Of 11 crystals of space group P6_3/mmc, which reaches a density of 17.3 g/cm³, within 0.7 g/cm³? Calculations with BLYP in VASP 6.6.1 answer this, one candidate at a time.

The following table gives the known mean atomic mass of each candidate.

| candidate | mean atomic mass (u) |
|---|---|
| Cr | 52 |
| Sc | 45 |
| W | 184 |
| RbNiCl3 | 50 |
| Na | 23 |
| Pd | 106 |
| K | 39 |
| La | 139 |
| Re2C | 128 |
| Fe | 56 |
| Rh | 103 |

Among crystals of space group P6_3/mmc, those with a higher mean atomic mass have mostly had a higher density in earlier results, and the search uses this.

Starting with Rh gives a density of 11.5 g/cm³. The value falls short of the target, so the next candidate has a higher mean atomic mass. La, at 139 u, gives 5.8 g/cm³. Contrary to the rule of thumb, the result for La moved away from the target, which shows that mean atomic mass is not all that counts. Being too low, this led us to a candidate with a higher mean atomic mass, namely W (184 u), for which the calculation gives 17.8 g/cm³. This meets the target within the tolerance, so the search ends here with this crystal.